Reaching a set lattice parameter a in HfTa3O8 (R-3) by adjusting the pressure

At which pressure does the lattice parameter a of HfTa3O8 (R-3) come to 7.2730 Å, within 0.0010 Å? Calculations with PBEsol in VASP answer this. The data set covers 0, 1.5, 3 and 4.5 GPa and no intermediate settings.

First, at 0 GPa: 7.2748 Å. So far the result is too high, and pressure usually shortens the lattice parameters. This points to 3 GPa as the next setting. It gives 7.2635 Å. With the target somewhere between 0 GPa and 3 GPa, the next choice is 1.5 GPa, which gives 7.2697 Å. Between 0 GPa and 1.5 GPa, two neighbouring settings, the results bracket 7.2730 Å, but neither is within the tolerance. 0 GPa is the nearer of the pair and gives 7.2748 Å. Drawing a straight line between the two results suggests that the target would be reached at about 0.5 GPa.